## The formation energy of crystals of space group Pm that contain phosphorus and the choice of a candidate

This search covers 12 crystals of space group Pm that contain phosphorus. The target is a formation energy of -0.18 eV/atom, within 0.02 eV/atom, calculated with PBEsol in VASP for one candidate at a time.

The mean atomic mass is already known for each candidate and is listed below.

| candidate | mean atomic mass (u) |
|---|---|
| Al4AsP3 | 34 |
| MnRhB2P2 | 40 |
| Ga3SbAsP | 73 |
| CuAg3P4Se4 | 69 |
| Al4AsPN2 | 30 |
| GaIn5Sb3As2P | 99 |
| In4As3P | 89 |
| Al6Sb2AsP3 | 48 |
| Al2Ga4SbP5 | 51 |
| Al3GaInAs2P3 | 51 |
| GaInAsP | 73 |
| AlGa3PN3 | 39 |

Earlier results for crystals of space group Pm that contain phosphorus show that those with a higher mean atomic mass mostly have a higher formation energy. This guides the choice of candidates.

The search begins with AlGa3PN3. Its formation energy is calculated as -0.52 eV/atom.

The value lies below the target. The next candidate has a higher mean atomic mass: In4As3P, at 89 u, which gives -0.19 eV/atom.

This matches the target of -0.18 eV/atom within the tolerance, so the search is complete.